We have 8 crystals of space group Pa-3 that contain sulfur and want one with a minimum direct gap of 1.39 eV, give or take 0.10 eV. The minimum direct gap is calculated with PBE, using VASP, for one crystal at a time.

Here are the candidates together with their known mean atomic mass.

| candidate | mean atomic mass (u) |
|---|---|
| HfS2O6 | 37.62 |
| SnS2O6 | 30.98 |
| HfS2 | 80.87 |
| CdS2 | 58.84 |
| FeS2 | 39.99 |
| ZnS2 | 43.17 |
| ZrS2O6 | 27.93 |
| RuS2 | 55.06 |

For crystals of space group Pa-3 that contain sulfur, earlier results give a useful rule: the mean atomic mass and the minimum direct gap mostly move in opposite directions, so a higher mean atomic mass points to a smaller minimum direct gap. We let this guide the search. We begin with HfS2O6, which gives 4.06 eV. The result is above the target, so the next candidate should have a higher mean atomic mass. We take HfS2, whose mean atomic mass is 80.87 u, and get 0.73 eV. Too low. We therefore choose CdS2, with a lower mean atomic mass of 58.84 u, and obtain 1.35 eV. This crystal is the one we were looking for, since its result lies within the tolerance of the target.